## Finding the biaxial strain in the (111) plane that sets the minimum direct gap of CaMgGe (half-Heusler)

For CaMgGe (half-Heusler), the biaxial strain in the (111) plane is changed until the minimum direct gap is 1.116 eV, within 0.010 eV. All runs are done with PBEsol in GPAW 26.7.0. Only the values -3, -2, -1 and 0 % can be sampled in the calculations.

The first run, at 0 %, gives 1.135 eV. Run one used the outermost setting, and the value came out too high. The remaining settings are all on one side. The search moved to -2 %. This run gave 1.034 eV. The runs at -2 % and 0 % lie on either side of the target. The next setting, -1 %, lies between them and gives 1.085 eV. None of the available settings fits. The target of 1.116 eV lies between the results of the neighbouring settings -1 % and 0 %. Neither is close enough. The best is 0 %, which gives 1.135 eV. By a straight line, the target would be reached at about -0.4 %.